The aim is to find the biaxial strain in its plane at which Sn3PbSe2S2 (single layer) has a film height of 2.81 Å, within 0.01 Å. The runs were made with PBEsol in VASP. Calculations can be run only at the settings -1.5, -0.75, 0, +0.75 and +1.5 %, so the answer has to be taken from among these values.

Starting at 0 %, the calculation gives 2.84 Å.

The value is too high, but one run alone does not show the direction. A run at -1.5 % follows and gives 2.92 Å.

Following a straight line through the last two runs, the target lies near +0.56 %. The next run uses +0.75 %, the nearest setting, and gives 2.81 Å.

Since this falls within the tolerance, the search is complete after three runs.

For reference, all of these runs are collected in the following table in the order they were carried out.

```
strain (%)  height (Å)
0                 2.84
-1.5              2.92
0.75              2.81
```